# Tuning the mean nearest-neighbour distance of Te (P3_221) by strain along [0001] under uniaxial stress

At which strain along [0001] under uniaxial stress does the mean nearest-neighbour distance of Te (P3_221) reach 2.964 Å, within 0.001 Å? rev-vdW-DF2 calculations in CP2K 2026.2 answer this. The answer is limited to the computed settings, which are 0, +1.2, +2.4 and +3.6 %.

The first run, at +1.2 %, gives 2.969 Å. The current result is too high, and stretching a crystal usually moves its atoms apart. The search therefore moves to 0 %. This gives 2.964 Å. This value is close enough to 2.964 Å, so no further runs are needed. Total: two runs.